### Adjusting the biaxial strain in the (001) plane to obtain the required minimum optical phonon frequency in CsCdCl3 (cubic perovskite)

Using VASP 6.6.1 with r2SCAN, a series of runs is made to locate the biaxial strain in the (001) plane at which the minimum optical phonon frequency of CsCdCl3 (cubic perovskite) matches 50 cm⁻¹ to within 1 cm⁻¹. Runs may be carried out at 0, +1.5, +3 and +4.5 %, and at no other settings.

At 0 %, the starting point, the result is 53 cm⁻¹. The first run was made at one end of the range of settings, and its value came out too high. Only settings on one side of it therefore remain, so +3 % was run next, giving 46 cm⁻¹.

The last two points, joined by a straight line, meet the target at around +1.3 %. Taking the nearest available setting, +1.5 %, the result is 50 cm⁻¹. The result is within tolerance, which concludes the search.